Finding the share of S replaced by Te that gives HfSn2SeS5 (single layer) a chosen lattice parameter a

The aim here is a lattice parameter a of 3.88 Å for HfSn2SeS5 (single layer), to within 0.01 Å, by adjusting the share of S replaced by Te. Each trial is a calculation with PET-OMat-S in UPET 0.3.1. Only the following settings can be computed: 0, 20, 60, 80 and 100 %.

The search opens at 20 %, with a result of 3.72 Å. That is too low, and a single run does not show which way to move, so a second run is made at 0 %. It gives 3.70 Å.

Since the last change made things worse, the next run goes the other way, to 60 %. The result is 3.76 Å. The result has moved toward the target but has not reached it, so we continue to 80 % and get 3.87 Å. The value now falls within the accepted range around the target, so the search is complete after four runs.